We searched for the strain along [100] under uniaxial stress at which the mean nearest-neighbour distance of GaAlAs2 (P-4m2) equals 2.4526 Å to within 0.0004 Å. All runs used r2SCAN as implemented in the unnamed plane-wave code. Calculations are available only at -1, -0.5, 0, +0.5 and +1 %.

At +0.5 %, the first calculation gave 2.4568 Å. So far the result is too high. It is known that stretching a crystal usually moves its atoms apart. The search therefore moves to -0.5 %. There the value is 2.4526 Å. This lies within the tolerance of the target value. No further runs are needed.